Searching films with (11-20) faces for a wanted electron affinity

Our question: which of 8 films with (11-20) faces has an electron affinity of 4.1 eV, within 0.1 eV? We calculate the electron affinity for one candidate at a time, with PBE in Quantum ESPRESSO. Each candidate's band gap is known from earlier calculations. The table lists them.

<table>
<tr><th>candidate</th><th>crystal structure</th><th>film</th><th>band gap (eV)</th></tr>
<tr><td>TaSiC2(11-20)</td><td>P6_3mc</td><td>6.4 Å</td><td>0.153</td></tr>
<tr><td>Pb3Se2S(11-20)</td><td>P-3m1</td><td>8.7 Å</td><td>1.257</td></tr>
<tr><td>AlGaSbP(11-20)</td><td>–</td><td>8 Å, Sb at the surface</td><td>1.188</td></tr>
<tr><td>InCuTe2(11-20)</td><td>P3m1</td><td>8.8 Å</td><td>0.259</td></tr>
<tr><td>Zn4CdSe5(11-20)</td><td>R3m</td><td>6.2 Å</td><td>1.755</td></tr>
<tr><td>Ca2TeSe(11-20)</td><td>R-3m</td><td>6.5 Å</td><td>1.059</td></tr>
<tr><td>Si2GeC(11-20)</td><td>P3m1</td><td>7.0 Å</td><td>0.246</td></tr>
<tr><td>GaInAs2(11-20)</td><td>R3m</td><td>8.4 Å</td><td>0.923</td></tr>
</table>

Here a rule from films with (11-20) faces helps. As the band gap goes up, the electron affinity mostly goes down in these crystals. We choose accordingly. We start with Ca2TeSe(11-20). The result is 3.0 eV. With the result below the target, the search moved to TaSiC2(11-20), whose band gap is smaller at 0.153 eV, and obtained 4.1 eV. This crystal is the one we were looking for.